**Using the pressure to bring the lattice parameter a of NaN3 (R-3m) to a wanted value**

Problem: at which pressure does the lattice parameter a of NaN3 (R-3m) reach 3.507 Å, within 0.020 Å? We answer this with PET-OMat-S calculations in UPET. Calculations are available only at the following settings: 0, 3, 6 and 9 GPa.

Starting at 0 GPa, the calculation yields 3.701 Å.

Recall that pressure usually shortens the lattice parameters. The value so far being too high, the next run takes 3 GPa, and the result is 3.518 Å.

Since this result is within the tolerance of the target, no further run is needed.